Which of the 11 crystals of two elements reaches a transverse speed of sound of 3.8 km/s, within 0.2 km/s, follows from calculations with AM05 in SIESTA 5.4.2, run for one candidate at a time. The following table lists the mean atomic mass of each candidate, which is already known.

```
candidate,mean atomic mass (u)
GaP (zinc blende),50
NaH (rock salt),12
Ni3Au (Cu3Au type),93
MoC (rock salt),54
LiH (rock salt),4
NbP (I4_1md),62
SiO2 (rutile),20
AgBr (zinc blende),94
NbN (I4_1md),53
LuAu (CsCl type),186
NiO (R-3m),37
```

The search relies on a trend from earlier results for crystals of two elements: where the mean atomic mass is higher, the transverse speed of sound is mostly lower.

Starting with NiO, the search obtains 3.2 km/s. That is too low, so the next candidate has a lower mean atomic mass: NaH, with a mean atomic mass of 12 u. It gives 3.7 km/s. With this match, the search concludes after two runs.